# Searching over pressure for a target mean nearest-neighbour distance in Zr2N2O (I4/mmm)

For Zr2N2O (I4/mmm), we look for the pressure that gives a mean nearest-neighbour distance of 2.0159 Å (within 0.0008 Å). Calculations with PBEsol in Quantum ESPRESSO will tell us. The available settings are 0, 1.5, 3 and 4.5 GPa. No values in between can be computed here.

We begin with a run at 0 GPa. It returns 2.0329 Å.
So far the value is too high. Since pressure usually brings the atoms closer together, the search moves to 1.5 GPa. That run gives 2.0271 Å.
A linear estimate from the last two runs puts the target near 4.4 GPa. We take the closest setting we have, 4.5 GPa. The result is 2.0160 Å.
That is within the tolerance, so the search ends.